Finding a crystal with a chosen maximum zone-centre phonon frequency without LO shift among crystals that contain tin

Which of 13 crystals that contain tin has a maximum zone-centre phonon frequency without LO shift of 705 cm⁻¹, within 20 cm⁻¹? We calculate the maximum zone-centre phonon frequency without LO shift one candidate at a time with SevenNet-0 in SevenNet.

The candidates and their volumes per atom, known from earlier calculations, are listed below.

| candidate | structure | volume per atom (Å³) |
|---|---|---|
| Ga2Cd3SnO8 | Cm | 13.294 |
| ZrNiSn | P-62m | 18.045 |
| NiCuSn | P3m1 | 17.041 |
| CaSnSO2 | P4/mmm | 16.683 |
| Ni3Sn2Sb2 | C2/m | 18.608 |
| WSnSeS3 | Ima2 | 23.556 |
| ScSn2BiO6 | Imm2 | 15.633 |
| MgPt4Sn | F-43m | 17.969 |
| MgGe2SnN4 | Cm | 14.042 |
| Rb2Sn2O5 | P4/mmm | 16.964 |
| SnPb6Se7 | R-3 | 29.811 |
| HfSnS4 | R-3m | 21.140 |
| ZrTiSn2O8 | I-4 | 11.434 |

Earlier results for crystals that contain tin show that those with a larger volume per atom mostly have a lower maximum zone-centre phonon frequency without LO shift, and this guided the choice of candidates.

The search starts with SnPb6Se7, for which the maximum zone-centre phonon frequency without LO shift is 122 cm⁻¹. Since the result lies below the target, we turn to a crystal with a smaller volume per atom, namely MgPt4Sn (17.969 Å³), which yields 255 cm⁻¹. The value falls short of the target, so the next candidate has a smaller volume per atom. This is ZrTiSn2O8, with 11.434 Å³, and it gives 695 cm⁻¹. Since this result lies within the tolerance, the crystal is the one sought, and no further candidates were needed.